## Search over share of In replaced by Al for a given density of GaIn3AsP3 (Cm)

For GaIn3AsP3 (Cm), the share of In replaced by Al is varied until the density is within 0.08 g/cm³ of 3.66 g/cm³. The runs use SevenNet-0 in SevenNet. The available settings are limited to 0, 33.3, 66.7 and 100 %.

The first run, at 0 %, gives 4.72 g/cm³. The first run used the setting at one end of the range. Its value was too high. Only settings on one side are left, so 33.3 % is next. It gives 4.27 g/cm³. Fitting a straight line to the last two results puts the target near 78 %. The run is made at 66.7 %, the nearest available setting, giving 3.71 g/cm³. This meets the target within the tolerance. The search ends after three runs.